**Searching among films with (11-20) faces for a target surface energy**

The task is to find, among 12 films with (11-20) faces, a crystal with a surface energy of 1.081 J/m², within 0.070 J/m². Candidates are calculated one after another with PBEsol in the unnamed plane-wave code. The following table gives the mean nearest-neighbour distance of the candidates, as obtained in earlier calculations.

| candidate | crystal structure | film | mean nearest-neighbour distance (Å) |
|---|---|---|---|
| WSiC2(11-20) | R3m | 6.2 Å | 1.876 |
| Ti2InC(11-20) | P6_3/mmc | 7.8 Å | 2.264 |
| Mg3ZnO4(11-20) | R-3m | 7.5 Å | 2.033 |
| NiPdSi4(11-20) | R-3m | 7.9 Å | 2.358 |
| MgHfIn2O6(11-20) | P-3m1 | 5.2 Å | 2.047 |
| CaZnO2(11-20) | R-3m | 4.8 Å | 2.101 |
| CuAuSn2(11-20) | P-6m2 | 6.3 Å | 2.586 |
| Zn4CdS5(11-20) | R3m | 7.7 Å | 2.289 |
| LiAlO2(11-20) | R-3m | 11.2 Å | 1.895 |
| ZrSiC2(11-20) | P3m1 | 6.6 Å | 1.940 |
| In5Sb2AsP2(11-20) | R3m | 8.7 Å | 2.615 |
| CsVBr3(11-20) | P6_3/mmc | 14.9 Å | 2.785 |

In earlier results for films with (11-20) faces, the mean nearest-neighbour distance and the surface energy mostly move in opposite directions: a larger mean nearest-neighbour distance goes with a lower surface energy. This is used to select the next candidate.

The first candidate is In5Sb2AsP2(11-20), and its surface energy comes out as 0.451 J/m². Too low. We move to a smaller mean nearest-neighbour distance and take Zn4CdS5(11-20), whose mean nearest-neighbour distance is 2.289 Å. The result is 0.458 J/m². Since the value lies below the target, MgHfIn2O6(11-20) follows, with its smaller mean nearest-neighbour distance of 2.047 Å. It yields 1.028 J/m². Since this is within the tolerance, this crystal is the one that was looked for.